**The density of crystals of three elements and the selection of a candidate**

The question was which of 12 crystals of three elements had a density of 6.62 g/cm³, within 0.20 g/cm³. The density was calculated with PBE in the unnamed plane-wave code, one candidate at a time.

Already known for all candidates was the mean atomic mass, as shown in the following table.

| candidate | mean atomic mass (u) |
|---|---|
| WBrF4 (Cmmm) | 56.6 |
| Be2SbP3 (P4/mmm) | 38.8 |
| NaTa3O3 (P3m1) | 87.7 |
| LiHgS (P4/nmm) | 79.9 |
| NaAsTe3 (R-3c) | 96.1 |
| PtSiGe3 (P3m1) | 88.2 |
| Al2SiO (P6/mmm) | 24.5 |
| GaSi3S2 (Cmmm) | 36.3 |
| Rb3CuAu (P3m1) | 103.4 |
| ScAl3N4 (Cmc2_1) | 22.7 |
| HfMoTe6 (Pm) | 130.0 |
| CdSb2C (I-42d) | 92.0 |

In choosing among the candidates, use was made of earlier results for crystals of three elements: those with a higher mean atomic mass had mostly shown a higher density. A first calculation, for Be2SbP3, gave a density of 3.07 g/cm³. Too low a value led to NaTa3O3, whose mean atomic mass of 87.7 u was higher. The calculation gave 11.60 g/cm³. A straight line through the two most recent results met the target at a mean atomic mass of about 59.2 u. Since WBrF4 came nearest with 56.6 u, it was taken next and gave 3.51 g/cm³. A straight line through the last two results put the target at a mean atomic mass of about 68.6 u. Of the candidates left, LiHgS came nearest, at 79.9 u, and it gave 6.53 g/cm³. This result met the target of 6.62 g/cm³ within the tolerance, so the crystal sought had been identified after four runs.